The task is to find the pressure at which MgS (rock salt) has a shortest interatomic distance of 2.598 Å, to within 0.002 Å. The answer is sought through PBEsol calculations in the unnamed plane-wave code. The settings open to calculation are restricted to -2, -1, 0 and 2.1 GPa.

At -1 GPa, the starting point, the result is 2.603 Å. It is known that pressure usually brings the atoms closer together. With the current value too high, the appropriate next setting is therefore 2.1 GPa, giving 2.569 Å. The target lies between the results at -1 GPa and 2.1 GPa, so the next run is at 0 GPa, between them. It gives 2.591 Å. Between the adjacent settings -1 GPa and 0 GPa the result passes through the target of 2.598 Å, but neither value is within the tolerance. The best available is -1 GPa, at 2.603 Å. By linear interpolation the target would be reached at about -0.6 GPa.